The goal is a density of 8.61 g/cm³, to within 0.20 g/cm³, among 16 crystals that contain silicon. Candidates are calculated one after another with PBEsol in VASP.

The mean atomic mass of each candidate, known beforehand, is listed below.

```
candidate,mean atomic mass (u)
Nb2SiO (Imm2),57.47
WMoSi (P3m1),102.62
ZrSi3Ge2C2 (Pm),43.10
Ti3PdSi4 (Pm),45.30
TaSiSnC (P3m1),84.94
SiGe6O8 (P6_3mc),39.46
Al2CdSiO6 (P-6m2),29.05
ZrTiSi2O8 (P-4m2),26.94
Ni2Ru5Si2Ge2 (P3m1),74.92
Si3SnC2 (P321),37.83
ZrSiSe4 (P-4m2),72.53
Ni3Pd2RuSi3 (Amm2),63.80
NiPtRu2Si4 (Pm),71.03
ZrHf3Si4 (Pmm2),92.38
Si7Ge9 (Pm),53.14
YNbSi2O8 (I-4m2),30.50
```

The mean atomic mass serves as a guide here, since earlier results for crystals that contain silicon show that a higher mean atomic mass mostly comes with a higher density.

The first candidate is Al2CdSiO6, with a density of 4.29 g/cm³. The result is below the target. We move to a higher mean atomic mass and take NiPtRu2Si4 (71.03 u), which gives 8.87 g/cm³. The value exceeds the target, so the next candidate has a lower mean atomic mass. Ni3Pd2RuSi3, at 63.80 u, gives 8.71 g/cm³. It meets the target 8.61 g/cm³, and the search ends with this crystal.